Search over biaxial strain in the (010) plane for a target in-plane stress of Si5GeP8 (Pm)

The aim is to find the biaxial strain in the (010) plane at which Si5GeP8 (Pm) has an in-plane stress of 3.756 GPa, within 0.400 GPa. Each run is a PBE calculation in the unnamed plane-wave code. Calculations are limited to -3, -1.5, +1.5 and +3 %.

Starting at -3 % gives -4.103 GPa. Value too low. The correction follows from the fact that more stretching needs more tensile stress, so +1.5 % is run next and gives 1.928 GPa. From the last two runs, a linear estimate gives roughly +2.9 %. The closest setting that can be used is +3 %. It yields 3.546 GPa. This is within the tolerance, and the search ends after three runs.

For reference, the runs described so far, in the order they were made:

```
strain (%)  in-plane stress (GPa)
-3                         -4.103
1.5                         1.928
3                           3.546
```